# Locating a target band gap among crystals of space group P3m1

The question here is which of 8 crystals of space group P3m1 has a band gap of 0.8 eV, within 0.1 eV. The band gap is calculated with LDA in FLEUR, one candidate at a time. All structures were first relaxed with PBEsol and then used as they were. For each candidate, the mean atomic mass is known in advance, as listed here.

| candidate | mean atomic mass (u) |
|---|---|
| InBN2 | 38.41 |
| GaBN2 | 27.14 |
| Cd4TeSeS2 | 90.04 |
| VWCN | 65.20 |
| Al6CoRu3 | 52.40 |
| AlBN2 | 16.45 |
| NaLi5As2 | 25.94 |
| InCuAgPd | 98.16 |

Since earlier results for crystals of space group P3m1 show that a higher mean atomic mass mostly goes with a smaller band gap, this trend serves as a guide in the search.

1. The search opens with AlBN2, whose band gap is 4.0 eV.
2. The value lies above the target, so the next candidate should have a higher mean atomic mass. We choose VWCN (65.20 u) and obtain 0.0 eV.
3. A straight line through the last two results puts the target at a mean atomic mass of about 55.45 u. Of the remaining candidates, Al6CoRu3 comes nearest with 52.40 u, and it gives 0.0 eV.
4. Since the result is too low, we move to InBN2, whose mean atomic mass of 38.41 u is lower. Its result is 0.9 eV.

It matches the target of 0.8 eV, and the search stops with this crystal.